This search looked for a crystal among 9 crystals that contain indium with a minimum direct gap of 0.766 eV, within 0.070 eV. The minimum direct gap was computed one candidate at a time, with PBE0 in VASP 6.6.1. The atomic positions and cell shapes came from an earlier relaxation with r2SCAN.

Before the search began, the mean atomic mass of each candidate was known. It is given below.

```
candidate,mean atomic mass (u)
GaIn5N6 (P-4m2),60.66
GaInAs2 (Aem2),83.60
In5As4P (I-4m2),90.48
In2O3 (Pbca),55.53
AlIn5As6 (Cm),87.55
InB2PN2 (P3m1),32.57
In4SeSO4 (P-6m2),63.43
In2H2C (I-4m2),48.73
In5As3P2 (Imm2),86.08
```

The choice was guided by earlier results for crystals that contain indium, in which a higher mean atomic mass was mostly found together with a smaller minimum direct gap. The first calculation was for In5As3P2, and the result was 1.254 eV. Because the result was too high, the search turned to a higher mean atomic mass. In5As4P, with a mean atomic mass of 90.48 u, gave 0.830 eV. This identified the crystal that had been sought, so no more candidates were checked.